At what thickness of a film with (11-20) faces does the band gap of Zn2Hg2TeSe2S (R3m) reach 1.7 eV within 0.1 eV? Runs with PBE in the unnamed plane-wave code settle this. Calculations are available only at 4.3, 6.4, 8.6 and 10.7 Å, so the answer must be chosen from these settings.

At 10.7 Å, the starting point, the result is 0.8 eV.
A value below the target at the extreme first setting leaves only the settings on one side. Of these, 6.4 Å comes next and yields 1.1 eV.
Still short of the target, the search continues in the same direction at 4.3 Å, which yields 1.7 eV.
The search thus ends at 4.3 Å, with 1.7 eV after three runs.